This search looked for the pressure at which AlFeBi2O6 (C2/m) had a lattice parameter b of 5.305 Å, within 0.003 Å. All runs used AM05 in SIESTA 5.4.2. The available settings were 0, 2, 4 and 8 GPa, and no runs were made at other values.

We started at 0 GPa, which gave 5.335 Å.
The result was too high, and it is known that pressure usually shortens the lattice parameters. The search therefore moved to 2 GPa, which gave 5.319 Å.
From the last two runs, a linear estimate placed the target near 3.8 GPa. We used the closest available setting, 4 GPa, and obtained 5.303 Å.
The value fell within the tolerance around the target of 5.305 Å, which ended the search.